# Finding the pressure at which W4Si7Ge (Amm2) reaches a target volume per atom

The task is to bring the volume per atom of W4Si7Ge (Amm2) to 13.429 Å³, within 0.020 Å³, by changing the pressure. Each run is a PBEsol calculation in the unnamed plane-wave code. The choice is limited to 0, 2, 4 and 8 GPa. A run at a setting in between is not possible.

The first run, at 0 GPa, gives 13.550 Å³. From physics we know that pressure lowers the volume per atom. The current value is too high, so we move to 4 GPa. The result is 13.322 Å³.

Fit a straight line to the last two points. It predicts the target at about 2.1 GPa. So we try 2 GPa, which gives 13.434 Å³. This meets the target. The search is over after three runs.